We have 13 crystals that contain lead and want one with a formation energy of -0.818 eV/atom, give or take 0.090 eV/atom. Each candidate gets its own MACE-MPA-0 calculation in MACE 0.3.16. Each candidate's volume per atom comes from earlier calculations and appears in the table below.

```
candidate   structure  volume per atom (Å³)
GePb4C3          Amm2                21.809
MgSnPbS3         P3m1                23.371
CdSnPb4Te6      P-3m1                33.773
Sn2Pb3S5         R-3m                26.325
LiAu2Sn2Pb        R3m                25.026
Nb2PbO6            R3                14.537
SiGe2PbO8          C2                16.762
Pb3SeS2         P-3m1                28.251
Ca2ZrPbO6      P4/mmm                14.816
Zr3SnPb2O9      P-3m1                15.018
Ag2SnPbO4       P-6m2                17.543
BaSn3Pb2O9     P4/mmm                14.210
SrNd4PbO8        Amm2                17.232
```

The search draws on a trend in earlier results for crystals that contain lead. Those with a larger volume per atom mostly show a higher formation energy.

SiGe2PbO8 goes first, with a formation energy of -1.811 eV/atom.

Since the value lies below the target, we choose GePb4C3 for its larger volume per atom, 21.809 Å³. Its result is 1.199 eV/atom.

A linear estimate from the last two results points to a volume per atom near 18.427 Å³. The closest candidate left is Ag2SnPbO4, at 17.543 Å³, which yields -0.797 eV/atom.

This is the crystal the search is after, found after three runs.